## Sheets that contain tellurium with a prescribed minimum direct gap

Task: find, among 12 sheets that contain tellurium, a crystal whose minimum direct gap is 0.30 eV (tolerance 0.05 eV). Method: PBE+D3(BJ), program: GPAW, one candidate per run.

From earlier calculations, the mean nearest-neighbour distance of every candidate is known. The values are:

| candidate | form | mean nearest-neighbour distance (Å) |
|---|---|---|
| In2Sb2Te3Se3 | 2 layers | 2.817 |
| SnBiSbTe4 | single layer | 3.061 |
| BiAsTeSe2 | turned 180°, Te over Bi | 2.831 |
| ZnPbTeSe | 2 layers | 2.693 |
| ZrTeSe | 2 layers | 2.748 |
| GaInTe2 | 3 layers | 2.690 |
| CdPbTe2 | 3 layers | 2.887 |
| W3TeS5 | single layer | 2.444 |
| InTeI | single layer | 2.769 |
| SbAsTe2S | single layer | 2.824 |
| W2Mo2TeSe7 | 2 layers | 2.544 |
| BiTeCl | 3 layers | 2.967 |

Within sheets that contain tellurium, earlier results show that candidates with a larger mean nearest-neighbour distance mostly have a smaller minimum direct gap. The next candidate is chosen accordingly.

For SbAsTe2S, the first candidate, the calculated minimum direct gap is 0.95 eV.

Too high. Next is a crystal with a larger mean nearest-neighbour distance, namely BiTeCl (2.967 Å), which gives 0.33 eV.

The result is within the tolerance, so this is the crystal that was looked for.